# Search for a chosen effective electron mass among crystals that contain cadmium

An effective electron mass of 0.19 mₑ, within 0.01 mₑ, is sought among 11 crystals that contain cadmium. Candidates are calculated one after another with LDA in SIESTA. The band gap of every candidate is known from earlier calculations. It is listed in the following table.

| candidate | band gap (eV) |
|---|---|
| MgCd2Te3 (I-4m2) | 1.250 |
| Mg5CdSe4S2 (Cm) | 2.428 |
| CdZnS2 (R3m) | 1.440 |
| Sc2Cd3O6 (R3m) | 0.987 |
| CdS (P6_3mc) | 1.180 |
| AlCd2AgSe4 (I-42m) | 0.809 |
| Mg2Cd4SeS5 (P3m1) | 1.051 |
| Zn2Cd2Te3Se (R3m) | 0.565 |
| Mg2CdHg2Se5 (I-4m2) | 0.503 |
| ZnCdHgS3 (P3m1) | 0.625 |
| ZnCdSe2 (P-4m2) | 0.831 |

In crystals that contain cadmium, the band gap and the effective electron mass mostly rise together, as earlier results show. Those with a larger band gap thus tend to have a larger effective electron mass. This guided the search. First, ZnCdHgS3 is tried. It gives an effective electron mass of 0.08 mₑ. This is too low. A crystal with a larger band gap is next. This is CdZnS2, with a band gap of 1.440 eV. It gives 0.14 mₑ. The result is too low. The next crystal, Mg5CdSe4S2, has a larger band gap of 2.428 eV. It yields 0.19 mₑ. This is the crystal that was looked for. No further crystals were checked.